We want to find the biaxial strain in the (0001) plane at which CoPdSe2 (R-3m) has a mean nearest-neighbour distance of 2.370 Å, within 0.001 Å. The runs are done with PET-OMat-S in UPET 0.3.1. Keep in mind that calculations are available only at -2.4, -1.2, 0, +1.2 and +2.4 %, so the answer has to be one of these settings.

Starting at 0 %, we find 2.374 Å. So far the result is too high. Recall that stretching a crystal usually moves its atoms apart. Following that, we try -2.4 % next and obtain 2.366 Å. From the last two runs, a linear estimate gives roughly -1.2 %. The closest available choice is -1.2 %, where we find 2.370 Å. The target is met within the tolerance, and the search is complete.

For reference, here are all the runs in the order they were carried out.

```json
[
  {"strain (%)": 0, "mean nearest-neighbour distance (Å)": 2.374},
  {"strain (%)": -2.4, "mean nearest-neighbour distance (Å)": 2.366},
  {"strain (%)": -1.2, "mean nearest-neighbour distance (Å)": 2.370}
]
```